The question now is at which pressure the mean nearest-neighbour distance of NbSiC2 (P6_3mc) reaches 1.9274 Å, to within 0.0030 Å. I answer it with r2SCAN calculations in the unnamed code. Runs are possible at 0, 5, 10 and 20 GPa, and at no other settings.

My first calculation is at 0 GPa. It gives 1.9594 Å. So far the result is too high, and I know that pressure usually brings the atoms closer together. That points me to 5 GPa. It gives 1.9434 Å.

From a straight line through the two latest points I estimate about 10.0 GPa. So I run at 10 GPa, the nearest setting available, and find 1.9289 Å. This is close enough to the target of 1.9274 Å, and the search ends after three runs.